A crystal with a density of states near the Fermi level of 0.634 states/eV per atom within 0.030 states/eV per atom is sought among 9 crystals that contain iridium. The calculations, performed one candidate at a time, employ r2SCAN in Quantum ESPRESSO. All calculations were performed on structures previously relaxed at the PBEsol level. The mean atomic mass of each candidate, already known, is listed below.

| candidate | mean atomic mass (u) |
|---|---|
| Co3Ir (Pmm2) | 92.3 |
| CoNiIrSi6 (P3m1) | 53.2 |
| CuIr (WC type) | 127.9 |
| NiIrSi4 (P4/mmm) | 60.5 |
| CoIrRuW (Pmmm) | 134.0 |
| IrRu4 (Cm) | 119.3 |
| NiPtIr2 (P3m1) | 159.6 |
| NbCoNiIr (Pmmm) | 100.7 |
| Co2NiIr (P4/mmm) | 92.2 |

For crystals that contain iridium, prior data suggest that the mean atomic mass and the density of states near the Fermi level rise together: a higher mean atomic mass mostly coincides with a higher density of states near the Fermi level. This relation is used to guide the search.

For the first candidate, NbCoNiIr, the calculation yields 0.343 states/eV per atom. This result is too low, so a crystal with a higher mean atomic mass is chosen next: CoIrRuW, with a mean atomic mass of 134.0 u. It gives 0.481 states/eV per atom. A straight line through the last two results places the target at a mean atomic mass of about 170.9 u. Among the remaining candidates, NiPtIr2 (159.6 u) comes closest and gives 1.362 states/eV per atom. Based on the results obtained so far and the rule guiding the search, the desired crystal would be expected to have a mean atomic mass between 134.0 u and 159.6 u. None of the remaining candidates falls within this interval, so the search concludes without a match after three runs. The closest result was that of CoIrRuW, at 0.481 states/eV per atom.